Finding the biaxial strain in the (010) plane that gives SnSiO4 (Cmmm) the wanted minimum direct gap

Goal: find the biaxial strain in the (010) plane at which SnSiO4 (Cmmm) has a minimum direct gap of 1.833 eV, give or take 0.040 eV. Method: r2SCAN+rVV10 in VASP. All structures come from an earlier relaxation with PBE. For this check, the available settings are 0, +1, +2 and +3 %, so the answer has to come from one of those.

First run at 0 %: 2.580 eV. The value from the first run is too high, and that run used the end setting of the range. So the only settings worth trying are on the opposite side. With +1 % the result is 2.330 eV. A straight line through the last two runs reaches the target at about +3.0 %. The nearest available setting is +3 %, which gives 1.831 eV. This one is inside the tolerance, and the search ends with three runs.